At which strain along [100] under uniaxial stress does the minimum direct gap of SnSiO4 (Cmmm) come to 2.98 eV, within 0.01 eV? Calculations with r2SCAN in VASP answer this. Runs are available only at the following settings: -1, -0.5, 0, +0.5 and +1 %.

The first run, at +0.5 %, gives 2.94 eV. Too low so far. To find out which way to move, a second run is done at 0 %, with a result of 2.98 eV. The result lies within the tolerance, and the search is finished.